Finding the biaxial strain in the (001) plane at which LuAu (CsCl type) reaches a target phonon-limited resistivity at 300 K

Calculations at the PBEsol level in the unnamed plane-wave code were used to locate the biaxial strain in the (001) plane at which LuAu (CsCl type) attains a phonon-limited resistivity at 300 K of 19.1 μΩ cm, to within 0.2 μΩ cm. Runs can be carried out only at -1.5, 0, +1.5 and +3 %, with no intermediate settings.

At +3 %, the initial run returns 20.6 μΩ cm. With the first run placed at one end of the range of settings and its result too high, all remaining candidates lie on a single side. Among them, 0 % comes next, and it gives 18.6 μΩ cm. With the target bracketed by the runs at 0 % and +3 %, the intermediate setting +1.5 % was tried next and yields 19.4 μΩ cm. The target of 19.1 μΩ cm lies between the results for the neighbouring settings 0 % and +1.5 %, but neither result is within the tolerance. The closer of the two is +1.5 %, with 19.4 μΩ cm, and a straight line between the two results reaches the target at about +0.9 %.